The workflow calculates the bulk modulus of 12 crystals that contain lead, one at a time. It stops when a result lies within 5.00 GPa of 78.69 GPa. The calculations use PET-MAD-S 1.6 in UPET 0.3.1.

For each candidate, the mean nearest-neighbour distance is already known from earlier calculations. The table shows these values.

```
candidate                  mean nearest-neighbour distance (Å)
Si8Ge6SnPb5 (Pm)                                        2.5120
Pb4P (I4/mmm)                                           3.1856
CdPb5Te6 (C2/m)                                         3.1952
SnPb2TeS2 (P3m1)                                        3.0100
Si8Ge6Sn3Pb3 (Pm)                                       2.5009
VInPb2O6 (Amm2)                                         1.9615
CaPb2P2 (P-3m1)                                         2.8063
Si7Pb (I-42m)                                           2.3981
HfPbO3 (cubic perovskite)                               2.2357
GaPb2SbO6 (P4/mmm)                                      2.1084
Ca2Sn5Pb (Pmmm)                                         3.3403
Si3Ge4Pb (Cm)                                           2.4433
```

Among crystals that contain lead, a larger mean nearest-neighbour distance mostly goes with a lower bulk modulus. The search uses this to choose the next candidate. The first candidate is CdPb5Te6. Its bulk modulus comes out as 39.24 GPa. The result lies below the target. The search moves to a smaller mean nearest-neighbour distance. The next candidate is CaPb2P2, with 2.8063 Å. It yields 32.87 GPa. For CaPb2P2, the value went the wrong way. The mean nearest-neighbour distance alone does not determine the result. The search goes on. Since the value is too low, the next crystal needs a smaller mean nearest-neighbour distance. Si7Pb has a mean nearest-neighbour distance of 2.3981 Å. Its calculated value is 75.64 GPa. Its result matches the target of 78.69 GPa within the tolerance. This crystal is the one sought.